## Maximum atomic spin moment across crystals of space group P6/mmm that contain germanium: a search for a target value

Which of 9 crystals of space group P6/mmm that contain germanium has a maximum atomic spin moment of 1.3 μB, within 0.1 μB? We calculate the maximum atomic spin moment candidate by candidate with PBEsol in the unnamed plane-wave code.

Before the search starts, we list the volume per atom of each candidate from earlier calculations.

```
candidate,volume per atom (Å³)
GaCo3Ge2,13.43
MnIrGe2,15.85
Mn3Ge2Sn,15.40
Mn3CdGe2,15.74
Mn3Ge2Pb,15.77
VCo6Ge6,12.34
Mn3ZnGe2,14.34
MnCoGe2,13.89
HfFe6Ge6,12.94
```

Among crystals of space group P6/mmm that contain germanium, a larger volume per atom mostly goes with a larger maximum atomic spin moment, according to earlier results. We use this to pick the next candidate.

1. Candidate one is MnCoGe2, which yields 1.7 μB.
2. Too high. Next comes HfFe6Ge6, with a smaller volume per atom of 12.94 Å³. We obtain 1.3 μB.

The result lies within the tolerance. We take this crystal as the answer and end the search.